### Candidate search for a given density among crystals that contain bromine

13 crystals that contain bromine are candidates. Goal: density 4.720 g/cm³ within 0.100 g/cm³. The density of each is computed in turn with r2SCAN in VASP.

For each candidate the mean atomic mass is known in advance:

| candidate | mean atomic mass (u) |
|---|---|
| Cs2AgBiBr6 (Fm-3m) | 106.2 |
| CuAuBr2 (R-3m) | 105.1 |
| Cs2SnI3Br3 (R3m) | 111.7 |
| Na5BrCl4 (R-3m) | 33.7 |
| Cs4Cd3PbBr12 (Im-3m) | 101.7 |
| Li6VBr2Cl6 (Fm-3m) | 31.0 |
| Rb2SnBr4Cl2 (I4/mmm) | 75.6 |
| Cs2NaYBr6 (Fm-3m) | 85.7 |
| TiBr2 (fluorite) | 69.2 |
| K2SnBr6 (P4/mnc) | 75.1 |
| Cs2Sn2BrCl5 (I4/mmm) | 76.0 |
| CsGeBr3 (cubic perovskite) | 89.1 |
| Cd2Ge2Br3N3 (R3) | 65.2 |

For crystals that contain bromine, earlier results indicate that mean atomic masses and densities mostly rise together. Candidates are chosen accordingly. The search begins with Cs2Sn2BrCl5, which gives 3.583 g/cm³. The value is too low. Cs4Cd3PbBr12, with a higher mean atomic mass of 101.7 u, comes next and gives 4.713 g/cm³. This crystal is the one sought. Search complete.